For CuPt (P4/mmm), the change in volume per atom is to be brought to −1.584 %, within 0.100 %, by varying the pressure. Calculations with MEAM in LAMMPS supply the values. Results can be obtained at 1.5, 3, 4.5 and 6 GPa, but not at intermediate settings.

At 1.5 GPa, the starting point, the result is −0.822 %. A value too high at the extreme setting leaves settings on one side only. Of these, 3 GPa comes next. Its result is −1.604 %. This is within the tolerance, and the search ends. For exactly −1.584 %, interpolation between the runs suggests a setting of about 2.96 GPa.